# Finding the biaxial strain in the (010) plane at which Ta2NbSbO10 (Pm) reaches a target minimum direct gap

Which biaxial strain in the (010) plane gives Ta2NbSbO10 (Pm) a minimum direct gap of 2.140 eV, within 0.010 eV? Runs with PBEsol in VASP are carried out until this is settled. Runs are available at 0, +1.5, +3 and +4.5 % and at no other settings.

The first run, at +3 %, gives 2.113 eV. Too low so far. To find out which way the value moves, we try +4.5 % and obtain 2.019 eV.

The value has moved the wrong way. Going to the other side, the run at +1.5 % gives 2.180 eV. The settings +1.5 % and +3 % are neighbours, and the target of 2.140 eV lies between their results, but neither result is within the tolerance. The closer of the two is +3 %, with 2.113 eV. A straight line between the two results reaches the target at about +2.4 %.